Searching among crystals that contain scandium for a chosen density

The search covers 12 crystals that contain scandium, with the goal of a density of 2.593 g/cm³ within 0.200 g/cm³. One candidate at a time is calculated with revPBE, run in SIESTA. The mean atomic mass is already known for each candidate and is listed in the following table.

| candidate | mean atomic mass (u) |
|---|---|
| ScAlBi2O6 (P4/mmm) | 58.59 |
| ScGeSbTe4 (Cccm) | 107.11 |
| LaScO3 (cubic perovskite) | 46.37 |
| CaMg4Sc (P-6m2) | 30.38 |
| ScTaC2 (R-3m) | 62.48 |
| ScInN2 (P-4m2) | 46.95 |
| ScGeSbTe4 (I-4m2) | 107.11 |
| ScGa3O6 (R3) | 35.01 |
| ScInN2 (P4/mmm) | 46.95 |
| ScF3 (R-3c) | 25.49 |
| ScGeSbTe4 (Cmme) | 107.11 |
| ScAlIn2O4 (P-3m1) | 45.70 |

Earlier results for crystals that contain scandium show that those with a higher mean atomic mass mostly have a higher density. This trend guides the choice of the next candidate.

The first calculation, for ScInN2 (P4/mmm), yields a density of 6.168 g/cm³. Since the last result is too high, ScF3 is chosen next for its lower mean atomic mass of 25.49 u. The calculation gives 2.470 g/cm³. That value is close enough to the target of 2.593 g/cm³, so this crystal is the one sought.